## Finding the strain along [0001] under uniaxial stress at which TaNbN2 (P-6m2) reaches a target volume per atom

We look for the strain along [0001] under uniaxial stress at which TaNbN2 (P-6m2) has a volume per atom of 11.01 Å³. A difference of 0.01 Å³ is allowed. The runs use PBE in VASP. We can only run the calculation at -2, -1, 0, +1 and +2 %. No other settings are available.

We begin with 0 % and obtain 10.94 Å³.
With the value too low, and knowing that stretching a crystal usually gives it more volume, we choose +2 %. This run gives 11.09 Å³.
Fit a straight line to the last two points. It predicts the target at about +0.9 %. So we try +1 %, which gives 11.01 Å³.
The value matches 11.01 Å³ within the tolerance, and no further run is needed.